### Tuning the band gap of CdPbO2 (single layer) by biaxial strain in its plane

For CdPbO2 (single layer), the biaxial strain in its plane is adjusted until the calculated band gap lies within 0.007 eV of 1.540 eV. All runs use PBEsol in VASP. Runs can be performed at -2, -1, 0, +1 and +2 %, and at no other setting.

Starting at 0 %, the result is 1.511 eV.

Result below target, direction unknown. Second run at +2 %: 1.572 eV.

A straight line through the last two runs reaches the target at about +1.0 %. The nearest available setting is +1 %, which gives 1.541 eV.

With this result the target of 1.540 eV is reached within the tolerance, and the search stops.